Matching a chosen band gap within films with (001) faces

One at a time, 13 films with (001) faces are calculated with r2SCAN in VASP 6.6.1 until one has a band gap of 8.8 eV, within 0.2 eV.

Values of mean nearest-neighbour distance for the candidates come from earlier calculations and are given below.

```
candidate	crystal structure	film	mean nearest-neighbour distance (Å)
AgCl(001)	rock salt	16.3 Å	2.749
LiCoAs(001)	P4/nmm	12.1 Å	2.440
CaMoO4(001)	I4_1/a	11.3 Å	1.879
SbO2(001)	C2/c	14.3 Å	1.998
MgO(001)	rock salt	12.6 Å	2.092
ZnS(001)	P4_2/mnm	11.4 Å	2.269
NaBF4(001)	Cmcm	13.7 Å	1.548
CoNiSi2(001)	P2_1	13.3 Å	2.296
TaW3Si8(001)	C2/m	11.9 Å	2.548
Pt2Mo(001)	Immm	8.3 Å	2.704
RbBSe3(001)	P2_1/c	8.9 Å	2.308
YNbO4(001)	P2/c	5.3 Å	1.924
Ga2Cu(001)	P4/mmm	11.5 Å	2.595
```

Earlier results for films with (001) faces show that those with a larger mean nearest-neighbour distance mostly have a smaller band gap. This guides the choice here, though the rule is drawn from films with (001) faces only. First candidate: TaW3Si8(001). It gives 0.0 eV. The result falls short. Choosing a smaller mean nearest-neighbour distance leads to NaBF4(001) (1.548 Å), which gives 8.9 eV. The crystal matches the target of 8.8 eV, so no further crystals need checking.